To find which of 11 films that contain magnesium reaches an ionisation energy of 5.6 eV (within 0.1 eV), I ran HSE06 in VASP on one candidate after another. For the structures I used PBE relaxations done in advance, with a different method from the one used here. Here is the band gap for each candidate, taken from earlier calculations:

```
candidate         crystal structure                     film  band gap (eV)
Mg6SiGe2(100)                  Immm                    4.5 Å            0.8
Mg2ZnCdO4(010)                   Cm                    8.4 Å            3.1
MgGeN2(11-20)                  P3m1                    6.5 Å            2.2
Mg2TeS(010)                      Cm                    4.3 Å            3.8
Mg3Bi2(11-20)                 P-3m1                    9.4 Å            0.5
MgMnS2(010)                      Cm                    7.3 Å            2.5
Mg2AsI(11-20)                   R3m                    8.8 Å            2.0
Mg2GeSe3(11-20)               P-3m1                    7.9 Å            1.9
CaMg2BiAs(11-20)                  –  10 Å, As at the surface            1.1
MgPbSeS(11-20)                  R3m                    4.0 Å            3.3
MgCdS2(11-20)                  P3m1                    8.2 Å            3.5
```

Among films that contain magnesium, a larger band gap has mostly gone with a higher ionisation energy in earlier results. I relied on that when picking candidates.

First I calculated Mg3Bi2(11-20) and got 4.3 eV.

The value is too low, so Mg2GeSe3(11-20) is tried next for its larger band gap of 1.9 eV. It gives 5.3 eV.

Linearly, the last two results point to a band gap of about 2.3 eV. The nearest remaining crystal is MgGeN2(11-20) with 2.2 eV. It comes out at 5.9 eV.

A linear estimate from the last two results gives a band gap of roughly 2.0 eV, so I went with Mg2AsI(11-20) (2.0 eV), the closest left, and got 5.5 eV.

So this crystal is the answer, after four runs.